Which of 12 crystals of 5 elements has a volume per atom of 12.62 Å³, within 0.40 Å³? To answer this, the volume per atom was calculated one candidate at a time using PBEsol in VASP. The table below lists the known mean atomic mass of all the candidates.

| candidate | mean atomic mass (u) |
|---|---|
| Zn2CdHgSe2S2 (Pm) | 83 |
| LaYCu2Te2O2 (P4mm) | 80 |
| CoNiPd2Si2Sn2 (Pm) | 78 |
| BaZrSnPbO6 (F-43m) | 65 |
| K2Al2TeSO2 (Pmm2) | 40 |
| CaZrTiPbO6 (F-43m) | 48 |
| BaSr2CaZr4O12 (Imm2) | 45 |
| Mg3Zn3CdHg5S12 (P31m) | 74 |
| ZnCdCu4Ge2Te8 (C2) | 100 |
| Co2NiPtSi2Ge2 (I4mm) | 72 |
| Zr3HfAlInN2 (P3m1) | 78 |
| TiV3CoPd3Si4 (Pm) | 58 |

Previous results for crystals of 5 elements reveal a tendency for a higher mean atomic mass to accompany a larger volume per atom, and the candidates were chosen with this in mind. The first candidate is LaYCu2Te2O2, whose volume per atom comes out as 18.84 Å³. Because the last result is too high, BaZrSnPbO6 was taken next, as its mean atomic mass of 65 u is lower, and the calculation gives 14.10 Å³. Drawing a straight line through the last two results, the target would be reached at a mean atomic mass of about 60 u, so the nearest remaining candidate, TiV3CoPd3Si4 (58 u), was calculated next and gives 13.34 Å³. A linear estimate from the last two results places the target near a mean atomic mass of 51 u. Among the candidates left, CaZrTiPbO6 is closest at 48 u, and its result is 12.78 Å³. This meets the target of 12.62 Å³ within the tolerance, so the search ends with this crystal after four runs.